In this part I wanted to find out at which biaxial strain in the (100) plane the mean nearest-neighbour distance of Mn6GaAuC2 (P4/mmm) reaches 2.101 Å, within 0.001 Å. To answer this I ran calculations with PBE in the unnamed plane-wave code. The settings available to me were -0.5, 0, +0.5 and +1 %, and no others.

At 0 %, where I began, the value came out as 2.103 Å. Because stretching a crystal usually moves its atoms apart, and my value was too high, I tried −0.5 % next and obtained 2.097 Å. My search ended without a suitable setting. The target of 2.101 Å falls between the results of −0.5 % and 0 %, and since these are neighbours, there is nothing in between to try. The closest result is 2.103 Å, for 0 %. Interpolating linearly, I would expect the target at about −0.17 %.